We want the formation energy of GaIn3Te3Se (Immm) to come to −0.2773 eV/atom, give or take 0.0050 eV/atom, and we look for the share of In replaced by Al that does this. Each run is an r2SCAN calculation in VASP. Only 0, 33.3, 66.7 and 100 % can be chosen as settings for a run.

We begin with 66.7 %, which gives −0.2871 eV/atom. We are below the target and need a second point to find the direction. At 100 % the result is −0.2752 eV/atom. Since this lies within the tolerance, we stop here. To hit −0.2773 eV/atom exactly, interpolation between the runs suggests about 94.1 %.